The question here is which pressure gives LaYGa2O6 (P4/mmm) a density of 6.924 g/cm³, within 0.010 g/cm³. It is answered by a series of PBEsol calculations in VASP. Calculations are available only at the settings 0, 2, 4 and 6 GPa.

The initial run is made at 4 GPa and gives 6.989 g/cm³.

The value so far is too high. Since pressure raises the density, the next run used 2 GPa, which gave 6.923 g/cm³.

The result falls within the tolerance, which ends the search after two runs.